## Search over biaxial strain in the (001) plane for a chosen density of WMoO6 (P4mm)

This search determined the biaxial strain in the (001) plane at which the density of WMoO6 (P4mm) equalled 5.45 g/cm³ within 0.01 g/cm³, using PBEsol in VASP. The runs were restricted to the following settings: 0, +0.75, +1.5 and +2.25 %.

At 0 %, the starting point, the result was 5.60 g/cm³. +0.75 % was tried next and gave 5.55 g/cm³. It had been chosen because the value was too high and because stretching a crystal usually lowers its density.

From the last two runs, a linear estimate placed the target at roughly +2.25 %. The nearest setting available was +2.25 %, which gave 5.45 g/cm³. The result lay within the tolerance around the target of 5.45 g/cm³, so no further run was made.

All runs were recorded in the table below, in the order in which they were carried out.

```
strain (%)  density (g/cm³)
0                      5.60
0.75                   5.55
2.25                   5.45
```